## Locating a crystal with a specified work function among films that contain germanium

Among 11 films that contain germanium, we look for one whose work function lies within 0.03 eV of 4.49 eV. The calculations use GPAW at the r2SCAN level, one candidate at a time. Earlier calculations give the following values of mean nearest-neighbour distance for the candidates.

```
candidate      crystal structure                    film  mean nearest-neighbour distance (Å)
W2Si3Ge(010)                Amm2                   9.1 Å                                 2.52
MoSiGe(010)                 Fdd2                   6.6 Å                                 2.52
AlGeP(11-20)                P3m1                   5.9 Å                                 2.35
In2Ge(110)          antifluorite                   7.2 Å                                 2.91
Hf2Ge(101)                I4/mcm                   4.1 Å                                 2.78
Ti2SiGe(100)              Pmn2_1                   5.5 Å                                 2.49
PdGe(010)                   Pnma                   3.6 Å                                 2.51
Mo2Si3Ge(010)               Amm2                   4.6 Å                                 2.52
Ge2Pb(001)                     –  7 Å, Ge at the surface                                 2.96
TiCoSiGe(100)             Pmn2_1                   5.7 Å                                 2.38
CoNiSiGe(110)               Pmm2                   8.9 Å                                 2.32
```

In earlier results for films that contain germanium, crystals whose mean nearest-neighbour distance is larger mostly have a work function that is smaller. This trend steers the search.

First, W2Si3Ge(010) is calculated, giving 4.36 eV.

The result lies below the target. We therefore move to a smaller mean nearest-neighbour distance and try Ti2SiGe(100) (2.49 Å), which gives 4.11 eV.

The rule of thumb fails for Ti2SiGe(100), whose result lies further from the target. The mean nearest-neighbour distance alone does not decide the outcome, and the search carries on. As the value falls short of the target, a crystal with a smaller mean nearest-neighbour distance is chosen next. This is CoNiSiGe(110), at 2.32 Å, and the result is 4.85 eV.

Drawing a straight line through the two most recent results points to a mean nearest-neighbour distance near 2.40 Å. We therefore try TiCoSiGe(100) (2.38 Å) and obtain 4.50 eV.

That matches the target within the tolerance, and the search stops.